For AgMo (Cmmm), the task is to find the biaxial strain in the (001) plane at which the strain normal to the plane comes to 1.42 %, give or take 0.10 %. The runs were done with PBEsol in VASP 6.6.1. Since the calculations can only be done at -1.6, -0.8, +0.8 and +1.6 %, the question really comes down to which of these settings gets closest.

Starting at +1.6 %, the value is -1.44 %. The current result is too low, and a crystal that is stretched in a plane usually gets thinner across it. Putting those two together, the next setting to try was -0.8 %. It gave 0.72 %. If the value changed linearly, the target would be reached near -1.58 %. So the next run is at -1.6 %, the nearest setting available, giving 1.43 %. This is close enough to the target of 1.42 %, and the search ends after three runs.